Crystals that contain antimony with a given shear modulus

Among 12 crystals that contain antimony, one with a shear modulus of 17.60 GPa within 1.00 GPa is sought. SevenNet-l3i5 calculations in SevenNet treat one candidate at a time.

The following values of mean nearest-neighbour distance come from earlier calculations on the candidates.

| candidate | structure | mean nearest-neighbour distance (Å) |
|---|---|---|
| Y2AlFe2Sb | Amm2 | 2.67 |
| GaHgSbTe | R3m | 2.72 |
| Ag3Bi2SbTe6 | P-3m1 | 3.06 |
| Sb5As3 | R3m | 2.78 |
| CdSbO3 | R3 | 2.11 |
| YCd4SbO4 | P4/mmm | 2.36 |
| HfTa3Mn2Sb2 | Pm | 2.66 |
| GaInSb2 | P-4m2 | 2.75 |
| ZnPbSb4O12 | P-31m | 2.06 |
| ZnSiSbP | I2_12_12_1 | 2.41 |
| Mg6BiSbAs2 | Aem2 | 2.74 |
| CuAg2Sb | Pmm2 | 2.85 |

Among crystals that contain antimony, a larger mean nearest-neighbour distance has mostly gone with a lower shear modulus in earlier results. The choice of the next candidate relies on this, within crystals that contain antimony only.

1. First candidate: Y2AlFe2Sb, giving 39.04 GPa.
2. Too high: the search moves to a larger mean nearest-neighbour distance, choosing Ag3Bi2SbTe6 (3.06 Å). The result is 16.98 GPa.

This matches the target of 17.60 GPa within the tolerance, so the crystal is the one looked for.